Among 11 crystals of space group I4/m that contain oxygen, one with an electronic permittivity of 5.5 within 0.1 is sought. The calculations use PBEsol in VASP, one candidate at a time. Earlier calculations already provide minimum direct gap for all candidates, summarised in this table.

| candidate | minimum direct gap (eV) |
|---|---|
| Mg2ZrTiO6 | 2.5 |
| Sr2TiSnO6 | 3.1 |
| Sr2TaInO6 | 4.2 |
| TiSnPb2O6 | 2.3 |
| Ca2ZnMoO6 | 2.2 |
| Mg2HfTiO6 | 2.6 |
| Ba2NbBiO6 | 2.2 |
| Ba2CaWO6 | 2.9 |
| Ba2CaMoO6 | 2.3 |
| Sr2TaAlO6 | 3.6 |
| Ca2TiSnO6 | 3.2 |

For crystals of space group I4/m that contain oxygen, earlier results indicate that electronic permittivity mostly falls where minimum direct gap is larger. The search uses this to pick candidates.

The first candidate is Sr2TiSnO6, with an electronic permittivity of 5.0. Too low. Next is Mg2HfTiO6, whose minimum direct gap of 2.6 eV is smaller, with a result of 5.3. Since the result is too low, Mg2ZrTiO6 is chosen next for its smaller minimum direct gap of 2.5 eV, and it gives 5.5. This crystal is the one that was looked for, and the search ends here.